**Tuning the mean nearest-neighbour distance of Si12Ge3Sn (Cm) by biaxial strain in the (100) plane**

The question is: what biaxial strain in the (100) plane brings the mean nearest-neighbour distance of Si12Ge3Sn (Cm) to 2.3883 Å, to within 0.0010 Å? The calculations use PBEsol in the unnamed code. Runs can be done at 0, +0.8, +1.6 and +2.4 %, and at no other setting.

The first setting tried is 0 %, which gives 2.3715 Å. The next run uses +1.6 % and gives 2.3856 Å. This choice follows from two facts: the value so far is too low, and stretching a crystal usually moves its atoms apart. The last step went the right way but not far enough. The next run is further on, at +2.4 %. It gives 2.3923 Å. The target of 2.3883 Å lies between the results of +1.6 % and +2.4 %. These two settings are neighbours, so there is nothing left to try between them, and neither result is within the tolerance. The closer result belongs to +1.6 %, at 2.3856 Å. By linear interpolation, the target would be reached at about +1.92 %.